Screening crystals of space group Pmmm that contain carbon for mean nearest-neighbour distance

This section identifies which of 8 crystals of space group Pmmm that contain carbon has a mean nearest-neighbour distance of 2.1180 Å, within 0.0050 Å. The mean nearest-neighbour distance is calculated for one candidate at a time with LDA in VASP 6.6.1. The mean atomic mass of each candidate is already known and is listed below.

```
candidate    mean atomic mass (u)
Ta3MoC4                        86
Zn3TeC                         67
Ti4CN3                         31
HfTa3C4                        96
Zn3SeC                         57
TiTa3C4                        80
ZrTa3C4                        85
Mg2Co3Ni3C2                    43
```

In earlier work on crystals of space group Pmmm that contain carbon, crystals with a higher mean atomic mass were mostly found to have a larger mean nearest-neighbour distance. The search uses this tendency to select candidates.

TiTa3C4 is taken first and gives 2.1812 Å. This is too high, so a crystal with a lower mean atomic mass is taken next: Zn3SeC, whose mean atomic mass is 57 u. It gives 2.1185 Å. The result matches the target of 2.1180 Å within the tolerance, so this is the crystal that was looked for.